The task: find one of 9 crystals that contain silicon whose longitudinal speed of sound is 8.932 km/s, within 0.200 km/s. We calculate candidates one by one with PW91 in VASP 6.6.1. Earlier work gives us the volume per atom for all candidates. The table collects them.

```
candidate    structure  volume per atom (Å³)
CrSi2           P6_222                 11.95
SiC        zinc blende                 10.51
SiGe       zinc blende                 22.12
SiGeO4            Cmmm                  8.92
SiC          NiAs type                  8.51
HfSiC2           P-4m2                 13.25
SiTeS       I2_12_12_1                 29.42
SiGe5            P-3m1                 23.45
SiGe         NiAs type                 18.58
```

We draw on earlier results for crystals that contain silicon. In these, a larger volume per atom mostly means a lower longitudinal speed of sound. That steers the choice.

1. We start with SiC (NiAs type). The result is 10.697 km/s.
2. The result lies above the target. The next candidate needs a larger volume per atom. We take CrSi2 (11.95 Å³) and get 8.919 km/s.

So this crystal is the one we want. The search ends.